This search sought the biaxial strain in the (001) plane giving Si3Ge3N8 (Pm) a volume per atom of 11.14 Å³, within 0.02 Å³. All runs used r2SCAN with VASP. Runs were possible only at -1.5, -0.75, 0, +0.75 and +1.5 %.

The first run, at 0 %, gave 11.35 Å³. It is known that stretching a crystal usually gives it more volume. Because the current value was too high, -0.75 % was chosen next. It gave 11.24 Å³. The last two results, joined by a straight line, pointed to about -1.43 %. The nearest setting was -1.5 %, which gave 11.14 Å³. As this lay within the tolerance, the search stopped here, having used three runs.

All runs described above are listed below in the order in which they were made.

| strain (%) | volume per atom (Å³) |
|---|---|
| 0 | 11.35 |
| -0.75 | 11.24 |
| -1.5 | 11.14 |